We looked for the biaxial strain in the (0001) plane that brings the volume per atom of GaIn2Te2Se (P3m1) to 25.380 Å³, with a tolerance of 0.050 Å³, using PET-OMAD-S in UPET. The calculations could be done at -4.5, -3, -1.5 and 0 % only.

We started at 0 % and got 26.080 Å³.

Since stretching a crystal usually gives it more volume and our value was too high, it made sense to try -1.5 % next. That run gave 25.715 Å³.

A straight line through the last two runs reaches the target at about -2.9 %. The nearest setting we can use is -3 %, and it gives 25.368 Å³.

We stopped here, since this result is within the tolerance. In total the search took three runs.